## Matching a wanted formation energy within a set of crystals that contain niobium

Which of 12 crystals that contain niobium has a formation energy of −0.5860 eV/atom, within 0.0900 eV/atom? The formation energy is calculated for one candidate at a time with PBEsol in VASP 6.6.1.

The mean atomic mass of each candidate is already known and is listed below.

| candidate | structure | mean atomic mass (u) |
|---|---|---|
| K3TaNb2O9 | P4/mmm | 42 |
| SrNb2Pb3O9 | P-3m1 | 69 |
| ZrHfNbMoO8 | P2 | 49 |
| Ba3CaNb2O9 | P-3m1 | 52 |
| TaNbSe8I | I422 | 94 |
| Nb2SeC | Imm2 | 69 |
| KNbO3 | Amm2 | 36 |
| SrLi2TaNbO7 | P4/mmm | 41 |
| MgNbAl2O6 | R32 | 27 |
| TiNbW2O8 | Pmmm | 53 |
| NbRhSn | half-Heusler | 105 |
| TaNbW4 | F-43m | 168 |

In earlier results for crystals that contain niobium, the mean atomic mass and the formation energy mostly rise together, so that a higher mean atomic mass tends to accompany a higher formation energy. This informs the choice of candidate.

The first candidate is K3TaNb2O9, with a formation energy of −2.6810 eV/atom. Being too low, the last result points to a higher mean atomic mass. NbRhSn, with 105 u, is calculated next and gives −0.5111 eV/atom. This is the crystal that was sought, and the search ends here.